Sought: a crystal among 12 point defects in crystals that contain magnesium with a maximum gap near the Fermi level of 2.82 eV, to within 0.10 eV. Calculations use PBE in the unnamed code, one candidate after another.

The table lists the distance to the site's neighbours for each candidate, taken from earlier calculations.

| candidate | crystal structure | defect | mean distance to neighbours (Å) |
|---|---|---|---|
| MgZn2O3 | P3m1 | 8.33% Ga | 1.911 |
| Mg2ZnCd4HgTe8 | Imm2 | 6.25% Sb | 2.782 |
| MgZn2HgTe4 | P-4m2 | V-doped, cell of 32 atoms | 2.704 |
| MgZnW2O8 | P2 | V-doped, cell of 48 atoms | 1.943 |
| MgRh2O4 | spinel | Au-doped, cell of 56 atoms | 2.225 |
| Mg2ZnO3 | P-3m1 | Cl-doped, cell of 24 atoms | 2.414 |
| Na2MgC2O6 | R-3 | N-doped, cell of 44 atoms | 1.310 |
| Mg2TiGeO6 | R3 | F-doped, cell of 40 atoms | 2.171 |
| Mg2SnO4 | Imma | Ga-doped, cell of 28 atoms | 2.046 |
| Mg4Zn3O7 | C2/m | Cl-doped, cell of 42 atoms | 2.429 |
| Mg2SiSnO6 | R3 | Ga-doped, cell of 40 atoms | 2.029 |
| Mg3Zn2O5 | R-3m | Cu-doped, cell of 40 atoms | 2.167 |

The choice rests on earlier results for point defects in crystals that contain magnesium, in which a larger distance to the site's neighbours mostly comes with a smaller maximum gap near the Fermi level.

MgZn2O3 with 8.33% Ga comes first. Its maximum gap near the Fermi level is 0.78 eV. That is too low, so a crystal with a smaller distance to the site's neighbours comes next: N-doped Na2MgC2O6, with 1.310 Å. It gives 2.82 eV. Its result matches the target of 2.82 eV within the tolerance, and the search stops after two runs.